# Matching a wanted elastic constant C33 within a set of crystals that contain titanium

Target: an elastic constant C33 of 427 GPa, with a tolerance of 10 GPa. Candidates: 14 crystals that contain titanium. Each is calculated in turn with PET-OMat-S in UPET.

We start from the formation energy of each candidate, known from earlier calculations:

| candidate | structure | formation energy (eV/atom) |
|---|---|---|
| TiTaNb2Ni8 | R3m | -0.24 |
| TiAlCoIr | P4mm | -0.74 |
| Ti5Al4Cu | P4/mmm | -0.35 |
| Ti2Fe8WMo | P3m1 | -0.14 |
| HfTi4V2N7 | R3m | -1.55 |
| Zr2TiNbN4 | P4/mmm | -1.55 |
| Ti2WSiC4 | P3m1 | 0.04 |
| ZrTiCrC | P-6m2 | -0.17 |
| TiTaN2 | P-6 | -1.35 |
| TiAgPt2 | P4/mmm | -0.46 |
| Ti3Co4Rh | R-3m | -0.39 |
| Ti2Si3C5 | P3m1 | -0.17 |
| TiAgIr2 | P4/mmm | -0.29 |
| TiTaN | P3m1 | -1.16 |

Earlier results for crystals that contain titanium show that those with a higher formation energy mostly have a lower elastic constant C33. We use this to guide the choice.

Candidate one: TiTaNb2Ni8. Result: 322 GPa.

Because the result is too low, TiAlCoIr is calculated next. Its formation energy of -0.74 eV/atom is lower, and it yields 232 GPa.

Contrary to the rule of thumb, TiAlCoIr takes us further from the target. The formation energy is clearly not the only factor, and we continue. Because the result is too low, HfTi4V2N7 is calculated next. Its formation energy of -1.55 eV/atom is lower, and it yields 428 GPa.

This is the crystal we were looking for, so the search ends here.